The change in volume per atom as a search criterion across chlorine-doped crystals

The goal is a change in volume per atom of -0.57 %, within 0.10 %. We test 11 chlorine-doped crystals one by one, using r2SCAN+rVV10 in the unnamed code. The table lists the distance to the site's neighbours of each candidate, taken from earlier calculations.

| candidate | crystal structure | defect | mean distance to neighbours (Å) |
|---|---|---|---|
| CdCuAgSnSe4 | I-4 | Cl-doped, cell of 40 atoms | 2.706 |
| Ge | P6_3/mmc | Cl-doped, cell of 72 atoms | 2.744 |
| MoSeS | P-6m2 | Cl-doped, cell of 24 atoms | 2.488 |
| SrHBr | P4/nmm | Cl-doped, cell of 48 atoms | 3.193 |
| Li3AsO4 | Pmn2_1 | Cl-doped, cell of 32 atoms | 2.316 |
| RuS2 | Pa-3 | Cl-doped, cell of 48 atoms | 2.434 |
| GeNi2O4 | spinel | Cl-doped, cell of 56 atoms | 2.278 |
| Pt2Sn3S10 | C2/m | Cl-doped, cell of 45 atoms | 2.741 |
| HfCu2Se3 | C2/m | Cl-doped, cell of 24 atoms | 2.854 |
| Ti3O | P-31c | Cl-doped, cell of 48 atoms | 2.289 |
| WTe2 | P6_3/mmc | Cl-doped, cell of 24 atoms | 2.494 |

This trend holds for chlorine-doped crystals in earlier results: a larger distance to the site's neighbours mostly means a smaller change in volume per atom. It guides the next choice.

First, Cl-doped GeNi2O4: the change in volume per atom is 2.09 %.

This is too high, so a crystal with a larger distance to the site's neighbours is next: Cl-doped CdCuAgSnSe4, with 2.706 Å. It gives 0.44 %.

Since the value is too high, we try Cl-doped HfCu2Se3. Its distance to the site's neighbours of 2.854 Å is larger. The result is 0.08 %.

A straight line gives about 3.121 Å for the distance to the site's neighbours. Among the remaining crystals, Cl-doped SrHBr (3.193 Å) is nearest. The result is -0.57 %.

The result is close enough to -0.57 %, so this is the crystal looked for.